### Finding a wanted maximum zone-centre phonon frequency without LO shift among crystals of space group R3m that contain antimony

Find one of 12 crystals of space group R3m that contain antimony whose maximum zone-centre phonon frequency without LO shift is 187.79 cm⁻¹, within 30.00 cm⁻¹. You compute the candidates one after another using PET-OMat-S in UPET. For each candidate you already know the mean atomic mass, as listed here.

```
candidate    mean atomic mass (u)
InBSbAs                     80.58
InBSbP                      69.59
AlGaIn2Sb4                 101.67
Al2In3SbAs4                 81.99
B4Sb2PN                     41.47
Al8SbAs2P5                  40.15
GdYPt2Sb2                  146.64
InAu2BiSb2                 160.21
InBSbN                      65.35
Al3In2Sb4P                  82.86
Al2B3Sb5                    69.52
Mn2CoAuSb2                 101.55
```

Past results for crystals of space group R3m that contain antimony guide the search. In these crystals a higher mean atomic mass mostly means a lower maximum zone-centre phonon frequency without LO shift. For Al2B3Sb5, the first candidate, you obtain 568.51 cm⁻¹. Too high, so you choose AlGaIn2Sb4, whose mean atomic mass is higher at 101.67 u. The calculation gives 299.60 cm⁻¹. That is too high, so the next candidate has a higher mean atomic mass: GdYPt2Sb2, with 146.64 u. It gives 181.13 cm⁻¹. GdYPt2Sb2 meets the target with 181.13 cm⁻¹, after three runs.